Screening crystals that contain palladium by mean nearest-neighbour distance

Task: find, among 9 crystals that contain palladium, a crystal whose mean nearest-neighbour distance is 2.7714 Å (tolerance 0.0100 Å). Method: rev-vdW-DF2, program: CP2K, one candidate per run. The candidates, with their known mean atomic mass:

\begin{tabular}{lrr}
\hline
candidate & structure & mean atomic mass (u) \\
\hline
PdWSeS3 & P3m1 & 77.57 \\
LaPd3 & Cu3Au type & 114.54 \\
ZrPd3 & Cu3Au type & 102.62 \\
ScAlPd2 & Heusler & 71.19 \\
Ni5PdSn2 & Pmm2 & 79.66 \\
LiPd2Sb & Heusler & 85.39 \\
ScInPd2 & Heusler & 93.15 \\
ScGaPd2 & Heusler & 81.88 \\
HfPdTe4 & P2/m & 132.55 \\
\hline
\end{tabular}

For crystals that contain palladium, earlier results indicate that the mean nearest-neighbour distance is mostly larger where the mean atomic mass is higher. The choice of candidates follows this trend.

For ScGaPd2, the first candidate, the calculated mean nearest-neighbour distance is 2.7534 Å. Too low, so a higher mean atomic mass is chosen: LiPd2Sb, at 85.39 u. Result: 2.7763 Å. The result is within the tolerance, so this is the crystal that was looked for.